The task is to find the strain along [100] under uniaxial stress at which MnFeNi2 (C2/m) has a density of 8.471 g/cm³, within 0.008 g/cm³. The runs use PBE in GPAW. The setting must be one of -1, 0, +1 and +2 %, as no other runs are possible.

Starting at 0 %, the result is 8.414 g/cm³. The value so far is too low. Since stretching a crystal usually lowers its density, the next setting is −1 %, which gives 8.468 g/cm³. The search therefore ends here, after two runs, with a result close enough to 8.471 g/cm³.